## Finding a crystal with a chosen band gap among crystals that contain lithium

Among 12 crystals that contain lithium, one with a band gap of 1.09 eV, within 0.10 eV, is to be found. Candidates are calculated one by one with G0W0@PBE in VASP. A relaxation with PBEsol preceded these calculations and provided the crystal structures.

The following table gives the known mean atomic mass of each candidate.

| candidate | mean atomic mass (u) |
|---|---|
| Li2VBiO6 (R3) | 37 |
| Li2HfPbSe4 (Pmm2) | 89 |
| Cs2LiAlH6 (Fm-3m) | 31 |
| LiTaO3 (P4/mbm) | 47 |
| Li2ScInO4 (P-3m1) | 30 |
| LiMgSb (half-Heusler) | 51 |
| LiGaO2 (P4/mmm) | 27 |
| NaLiBi2O6 (R32) | 54 |
| BaLiBi (P6_3/mmc) | 118 |
| NaLi5As2 (P3m1) | 26 |
| LiGaS2 (P-3m1) | 35 |
| RbLiS (P4/nmm) | 41 |

Among crystals that contain lithium, a higher mean atomic mass mostly goes with a smaller band gap, according to earlier results. This helps us choose the next candidate.

A calculation for NaLi5As2 comes first and yields 1.48 eV. The result is above the target. The next candidate should have a higher mean atomic mass, so we take LiGaS2 (35 u) and obtain 2.46 eV. The value for LiGaS2 is further from the target than before. This shows that the mean atomic mass alone does not fix the result, and the search continues. Since the value is too high, we look for a higher mean atomic mass. NaLiBi2O6, at 54 u, gives 1.20 eV. We are above the target, so we move to Li2HfPbSe4, with a higher mean atomic mass of 89 u. Its result is 1.07 eV. After four runs, Li2HfPbSe4 reaches 1.07 eV, which meets the target.